This search looks for a minimum optical phonon frequency of 65.8 cm⁻¹, within 3.0 cm⁻¹, among 13 crystals of space group R3m. Each candidate is calculated in turn with LDA in VASP.

The table gives the mean nearest-neighbour distance of the candidates, taken from earlier calculations.

| candidate | mean nearest-neighbour distance (Å) |
|---|---|
| GeSe | 2.667 |
| CdSnN2 | 2.072 |
| Ga4InN5 | 1.939 |
| ZnGeN2 | 1.859 |
| CdHgAsI | 2.643 |
| Zn3CdSe3S | 2.383 |
| Al2SbAs | 2.502 |
| AlGa4As3P2 | 2.383 |
| TiCdAsP | 2.372 |
| BeSnAs2 | 2.359 |
| ZnSnN2 | 2.021 |
| GaInAsP | 2.448 |
| ZnSiN2 | 1.769 |

The choice of candidates follows a trend in earlier results for crystals of space group R3m. There, a larger mean nearest-neighbour distance mostly comes with a lower minimum optical phonon frequency. We start with ZnGeN2, which gives 122.7 cm⁻¹. This exceeds the target. The next candidate has a larger mean nearest-neighbour distance. We choose BeSnAs2, with 2.359 Å, which yields 57.0 cm⁻¹. The value lies below the target, so we move to a smaller mean nearest-neighbour distance. ZnSnN2 has 2.021 Å and gives 93.0 cm⁻¹. The value lies above the target, so we move to a larger mean nearest-neighbour distance. CdSnN2 has 2.072 Å and gives 67.8 cm⁻¹. With 67.8 cm⁻¹, CdSnN2 lies within the tolerance. The search ends after four runs.